Tuning the volume per atom of BaTiO3 (cubic perovskite) by strain along [110] under uniaxial stress

At what strain along [110] under uniaxial stress is the volume per atom of BaTiO3 (cubic perovskite) equal to 12.558 Å³, within 0.005 Å³? PET-OMAD-S calculations in UPET 0.3.1 give the answer. Calculations can be done at -0.5, 0, +0.5 and +1 % and at no other setting.

Starting at +0.5 % gives 12.591 Å³. So far the result is too high. Because stretching a crystal usually gives it more volume, the search moves to -0.5 %, which gives 12.523 Å³. A straight line through the two latest runs points to about +0.01 %. The run at 0 %, closest to it, gives 12.556 Å³. This is within the tolerance of the target, so the search ends.